Finding the biaxial strain in the (001) plane at which TiO2 (Fd-3m) reaches a target volume per atom

Which biaxial strain in the (001) plane gives TiO2 (Fd-3m) a volume per atom of 23.825 Å³? We accept results within 0.009 Å³. The calculations use VASP 6.6.1 with LDA. Only a fixed set of settings can be used. These are 0, +0.75, +1.5 and +2.25 %.

Our first calculation is at 0 %. It yields 23.754 Å³.

The last run gives a value that is too low. The next setting follows from the fact that stretching a crystal usually gives it more volume. It is +0.75 %, and it gives 23.823 Å³.

It is within the tolerance. So two runs were enough to reach the target.